Target maximum zone-centre phonon frequency without LO shift for SnO (single layer): search over biaxial strain in its plane

Goal: a maximum zone-centre phonon frequency without LO shift of 397.4 cm⁻¹ for SnO (single layer), within 0.5 cm⁻¹, by varying the biaxial strain in its plane. All runs use SevenNet-0 in SevenNet. The available settings are 0, +1, +2 and +4 %. Runs at other settings are not possible.

The first run, at +1 %, gives 389.6 cm⁻¹.

The result lies below the target, and a single run gives no direction. The run at 0 % gives 388.1 cm⁻¹.

The last step went the wrong way, so the next run is at +2 %, on the other side. It gives 393.9 cm⁻¹.

The last two runs give a linear estimate of about +3.2 %, so the next run is at +4 %, the nearest available setting. It gives 397.2 cm⁻¹.

With this result inside the tolerance, the search for 397.4 cm⁻¹ is complete.